# Identifying a crystal with a prescribed effective electron mass among crystals that contain calcium

Calculations with LDA in VASP are used to find, among 11 crystals that contain calcium, a crystal with an effective electron mass of 0.69 mₑ, within 0.02 mₑ. The candidates are treated one at a time. The calculations were performed on crystal structures that had first been relaxed with PBE.

Previous calculations have established the band gap of each candidate. The table below presents these values.

| candidate | band gap (eV) |
|---|---|
| CaZr2SnO6 (Pmm2) | 2.8 |
| CaClF (P4/nmm) | 5.4 |
| BaCaZr2O6 (Amm2) | 3.3 |
| CaHfAl2O6 (R32) | 3.7 |
| SrCaZr2O6 (P4/mmm) | 3.2 |
| SrCaSn2O6 (P4/mmm) | 1.1 |
| Ba3CaBr8 (Pm-3m) | 3.6 |
| Ca2TiPbO6 (P4/mmm) | 0.4 |
| CaLi2Si2O6 (R-3) | 3.0 |
| BaCaYBiO6 (F-43m) | 2.1 |
| Ba2SrCaZr4O12 (I4/mmm) | 3.1 |

As earlier results for crystals that contain calcium show, those with a larger band gap mostly have a larger effective electron mass as well, and this relationship informs the order in which candidates are examined. For Ba2SrCaZr4O12, the first crystal considered, the effective electron mass comes out as 0.49 mₑ. The result is below the target, which points to a crystal with a larger band gap. For CaClF, with a band gap of 5.4 eV, the value obtained is 0.68 mₑ. As this value is within the tolerance of the target, the search is concluded, and this crystal is the one sought.